### Control of the mean nearest-neighbour distance of ThHg2 (P6_3/mmc) by the biaxial strain in the (10-10) plane

The mean nearest-neighbour distance of ThHg2 (P6_3/mmc) should reach 2.9476 Å, within 0.0010 Å. The biaxial strain in the (10-10) plane needed for this is found from PBEsol calculations in the unnamed code. Calculations are available only at the following settings: -3.6, -2.4, -1.2 and 0 %.

Starting at 0 %, the value comes out as 2.9651 Å. Because stretching a crystal usually moves its atoms apart and the value so far is too high, -1.2 % is the setting to try next. It gives 2.9547 Å. Drawing a straight line through the last two results puts the target near -2.0 %. At -2.4 %, the nearest setting, the value is 2.9477 Å. This is within the tolerance, which ends the search after three runs.